This part of the work searches over biaxial strain in the (0001) plane for Ta2NbV3N6 (P-6) until its mean nearest-neighbour distance matches 1.986 Å to within 0.002 Å, using PBEsol calculations in VASP. The available settings are 0, +1, +2 and +3 %, and nothing in between can be run.

At +3 %, the starting point, the result is 2.012 Å. So far the result is too high. Since stretching a crystal usually moves its atoms apart, we moved to +1 % next, and that gave 1.985 Å. With that inside the tolerance, we can stop. The search used two runs altogether. Between the runs, the value would hit exactly 1.986 Å at roughly +1.07 %, going by interpolation.